### Screening crystals that contain boron by formation energy

Among 14 crystals that contain boron, we look for one whose formation energy is -0.41 eV/atom, to within 0.06 eV/atom. Each candidate is calculated in turn with PBE, using SIESTA.

Previous calculations provide the volume per atom for all candidates. They are shown in the table that follows.

| candidate | structure | volume per atom (Å³) |
|---|---|---|
| YAl2BSb4 | P3m1 | 29.918 |
| Al2BAsP2 | Imm2 | 18.651 |
| LiAuSi2B2 | P-3m1 | 13.567 |
| AlBAs2 | P3m1 | 19.000 |
| TaNb2WB4 | R3m | 11.943 |
| Mg2TiB6 | Cmmm | 9.299 |
| ZrTi2B6 | R-3m | 9.242 |
| AlBN2 | C2 | 9.132 |
| GaInBAs3 | P3m1 | 22.599 |
| Ni6Si2B | P-62m | 10.346 |
| BSi2N | Pmm2 | 11.185 |
| BN | zinc blende | 5.995 |
| Ga3InB | Pm-3m | 18.730 |
| ScB2 | P6/mmm | 10.055 |

The choice is guided by what earlier results show for crystals that contain boron: a larger volume per atom usually comes with a higher formation energy. First we calculate ZrTi2B6, which gives -1.05 eV/atom. Since the value is too low, the next candidate is Al2BAsP2, with a larger volume per atom of 18.651 Å³. Its result is -0.37 eV/atom. The result meets the target of -0.41 eV/atom within the tolerance, and this crystal is the one sought.